The goal is a formation energy of −0.705 eV/atom, within 0.060 eV/atom. The candidates are 15 crystals that contain zinc. We compute them one by one using r2SCAN in VASP.

For each candidate, the mean atomic mass is already known. Here it is:

| candidate | structure | mean atomic mass (u) |
|---|---|---|
| ZnBePb2As4 | I-42m | 98.6 |
| MgZnGa2In2O8 | Pm | 41.9 |
| MgZn3SeS3 | Pm | 49.4 |
| Zn3CdTe4 | P-43m | 102.4 |
| ZnAg3 | Cu3Au type | 97.2 |
| Zn5Te4Se | Imm2 | 91.6 |
| MgZnSe2 | R3m | 61.9 |
| ZnAg6Sn | Pmm2 | 103.9 |
| Na6ZnS4 | P6_3mc | 30.1 |
| K2Zn6O7 | P4_2/mnm | 38.8 |
| Zn4CdSe2S3 | R3m | 62.8 |
| ZnAl2SiN4 | Pm | 25.4 |
| Mg14ZnSb | P-6m2 | 33.0 |
| ZnGeO3 | R-3c | 37.2 |
| Zn3Te2S | Cmc2_1 | 80.6 |

Here is a rule of thumb for crystals that contain zinc. When the mean atomic mass is higher, the formation energy is mostly higher, too. Earlier results support this, and we use it to choose. Take Zn3CdTe4 first. It gives −0.555 eV/atom. The value is above the target. Next comes a crystal with a lower mean atomic mass: ZnBePb2As4, at 98.6 u. Its result is −0.115 eV/atom. That is a step back. ZnBePb2As4 moved away from the target, against the trend. So the mean atomic mass alone does not decide it. To lower the result, a candidate with a lower mean atomic mass was selected, namely Zn3Te2S (80.6 u). It gave −0.674 eV/atom. That is close enough to the target. This crystal is the one, and it took three runs to find.